The biaxial strain in the (0001) plane at which Ta2C (CdI2 type) reaches a target minimum optical phonon frequency

The minimum optical phonon frequency of Ta2C (CdI2 type) is calculated at several values of biaxial strain in the (0001) plane with PBE in CP2K, until it reaches 117.17 cm⁻¹ to within 0.50 cm⁻¹. Runs can be carried out at -2, -1, 0, +1 and +2 %, and nowhere in between.

Starting at 0 %, the result is 123.93 cm⁻¹. The value is above the target. One run alone does not indicate the direction, so a second is made at +1 %, giving 121.22 cm⁻¹.

A linear estimate from the last two runs puts the target at roughly +2.5 %. The closest setting available is +2 %, and it gives 117.39 cm⁻¹. The target is met at +2 %, where the value is 117.39 cm⁻¹. The search took three runs.